Goal: find which of 12 crystals that contain selenium has a maximum zone-centre phonon frequency without LO shift of 165.6 cm⁻¹, within 7.0 cm⁻¹. We calculate the maximum zone-centre phonon frequency without LO shift one candidate at a time with LDA in CP2K 2026.2.

For a start, here is the mean nearest-neighbour distance of each candidate from earlier calculations.

```
candidate          mean nearest-neighbour distance (Å)
In2Se3 (R-3m)                                     2.70
ZrSe (NiAs type)                                  2.71
Sn2TeSeS2 (P3m1)                                  2.68
SnSe (P4/nmm)                                     2.84
GaInSe2 (P-6m2)                                   2.52
SnBi2Te2Se2 (R3m)                                 2.95
As2Se2O (P4/nmm)                                  2.34
Sc2Se3 (R-3m)                                     2.61
ZrSnSe2S2 (P2/m)                                  2.59
Y2Se3 (R-3m)                                      2.76
Hg5TeSe4 (I-4m2)                                  2.66
GeSb2Se4 (I-4m2)                                  2.77
```

Earlier work on crystals that contain selenium suggests a rule of thumb: where the mean nearest-neighbour distance is larger, the maximum zone-centre phonon frequency without LO shift is mostly lower. We follow it here. Starting with Hg5TeSe4: 173.9 cm⁻¹. Too high, so we chose Sn2TeSeS2, with a larger mean nearest-neighbour distance of 2.68 Å. It gives 313.4 cm⁻¹. Not what the rule of thumb predicted: Sn2TeSeS2 is further off. Mean nearest-neighbour distance isn't everything here. On to the next. Since the value exceeds the target, the next candidate is SnBi2Te2Se2, whose mean nearest-neighbour distance is larger at 2.95 Å. Its result is 166.0 cm⁻¹. That settles it: this is the crystal we were looking for.